Our aim is a minimum direct gap of 3.078 eV for TaAlO4 (P-4m2), within 0.008 eV, by choosing the pressure. We find the right setting through PBE calculations done with VASP 6.6.1. The settings open to us are limited to 0, 4, 8, 12 and 16 GPa, so only these can be considered.

We start with 0 GPa and obtain 2.996 eV. Since the first run sat at an extreme setting and gave too low a value, only one direction is left to search. The next run used 8 GPa. It gave 3.082 eV. That lies close enough to the target of 3.078 eV, and the search is complete after two runs. If we interpolate between the runs, the value 3.078 eV itself lies at about 7.63 GPa.